At which share of In replaced by Al would the formation energy of In4Sb3As (P-43m) come to -0.095 eV/atom, within 0.003 eV/atom? We answered this with PBEsol runs in VASP 6.6.1. Only the settings 0, 25, 50, 75 and 100 % were accessible to the calculations.

Starting at 50 %, we obtained -0.121 eV/atom. The value was below the target, and the direction was not yet known, so we tried 100 % next. This gave -0.168 eV/atom. A straight line through the last two runs reached the target at about 22 %. The nearest available setting was 25 %, which gave -0.103 eV/atom. The direction was right but the step too small, so we tried 0 %. This gave -0.089 eV/atom. The search ended without a match. 0 % and 25 % were adjacent settings whose results bracketed -0.095 eV/atom, yet both fell outside the tolerance. 0 % came closest with -0.089 eV/atom. Linear interpolation put the target at roughly 11 %.